We want the strain along [11-20] under uniaxial stress at which ZrTa5C6 (P-3m1) has a density of 12.80 g/cm³. A deviation of up to 0.01 g/cm³ is acceptable. The calculations use r2SCAN in VASP. Only the settings -1, 0, +1 and +2 % are open to us.

We begin at +1 %. The result is 12.87 g/cm³. So far the value is too high. We know that stretching a crystal usually lowers its density. The search therefore moves to +2 %. The result is 12.80 g/cm³. This meets the target within the tolerance. The search took two runs.